# Finding the strain along [1-100] under uniaxial stress at which FeSe (NiAs type) reaches a target uniaxial stress

At which strain along [1-100] under uniaxial stress does the uniaxial stress of FeSe (NiAs type) reach -1.72 GPa, within 0.20 GPa? We answer this with PBEsol calculations in VASP. The choice is limited to -1.5, -0.75, +0.75 and +1.5 %. A run at a setting in between is not possible.

The first run, at -0.75 %, gives -0.82 GPa.

From physics we know that more stretching needs more tensile stress. The current value is too high, so we move to -1.5 %. The result is -1.65 GPa.

This meets the target. The search is over after two runs.